This search looks for the biaxial strain in the (0001) plane at which the in-plane stress of Cu (hcp) equals -8.92 GPa within 0.70 GPa. Each run is an LDA calculation in GPAW 26.7.0. The available settings are -2, -1, +1 and +2 %. I cannot run the calculation at any other value.

Starting at +1 %, I get 3.28 GPa. So far the result has been too high. More stretching needs more tensile stress, which is why I chose -2 % for the next run. The result was -8.45 GPa. The value is within the tolerance, which completes the search in two runs.